**Biaxial strain in the (0001) plane as a route to a target strain normal to the plane in GaAlP2 (P3m1)**

Calculations with rev-vdW-DF2 in VASP are used to find at which biaxial strain in the (0001) plane the strain normal to the plane of GaAlP2 (P3m1) comes to −0.74 %, within 0.08 %. Runs could be performed at -2, -1, +1 and +2 % and at no other settings.

The first run, at −1 %, gives 0.42 %. The value so far was too high. Since a crystal that is stretched in a plane usually gets thinner across it, the next run moved to +2 %, which gave −0.79 %. That result is within the tolerance, and no further runs were needed.